Among 14 crystals of space group Im-3m, I searched for one with a volume per atom of 25.460 Å³, within 0.500 Å³. The calculations used r2SCAN in VASP 6.6.1, one candidate per run. Each candidate's mean atomic mass is already available. I list them below.

```
candidate    mean atomic mass (u)
Al4RhRu3                       64
Ga7Pd3                         81
Mg4Au3Rh                       99
LaSc3Al4O12                    29
Ga4FeIr3                      114
Zr4Ir7Ge6                     126
In4Pt                         131
Zr4Co7Ge6                      71
AgSe3                          86
Zr4Pt7Ge6                     127
Mo3Sb7                        114
Zn7Pt3                        104
Ti3NbAl12                      35
AgTe3                         123
```

Earlier results tell us something about crystals of space group Im-3m. When the mean atomic mass is higher, the volume per atom is mostly larger too. I relied on that. The search began with Al4RhRu3. That gives 13.268 Å³. The value is too low. Next came In4Pt, with a higher mean atomic mass of 131 u. That gives 25.172 Å³. That matches the target of 25.460 Å³. The search ends with this crystal, after two runs.